This page records a search for the biaxial strain in the (111) plane that brings the strain normal to the plane of Si (diamond) to -0.8 % (tolerance 0.1 %), using PBE in VASP 6.6.1. I have -2, -1, +1 and +2 % to choose from when setting up runs, and nothing in between.

Starting at -2 %, I get 0.9 %. The result so far is too high. Since a crystal that is stretched in a plane usually gets thinner across it, I moved to -1 %, which gives 0.4 %. A straight line through the last two runs reaches the target at about +1.4 %. The nearest setting available is +1 %, which gives -0.4 %. The linear estimate from the last two points is about +2.0 %. I ran the closest available setting, +2 %, and got -0.8 %. That is within the tolerance, so the search ends here.